### The maximum zone-centre phonon frequency without LO shift of GeO2 (rutile) as a function of pressure

For GeO2 (rutile), we seek the pressure at which the maximum zone-centre phonon frequency without LO shift equals 852 cm⁻¹ within 3 cm⁻¹, using PBEsol calculations in Quantum ESPRESSO. For reference, the available settings are 0, 2.5, 5, 7.5 and 10 GPa, and no others.

The search starts at 0 GPa, with a result of 815 cm⁻¹.

Since the first run already used the outermost setting and fell short, only one side of the range is left to try. With 2.5 GPa, the value comes out at 829 cm⁻¹.

A straight line through the last two runs reaches the target at about 6.6 GPa. The nearest available setting is 7.5 GPa, which gives 854 cm⁻¹.

This falls within the tolerance, so the search is complete.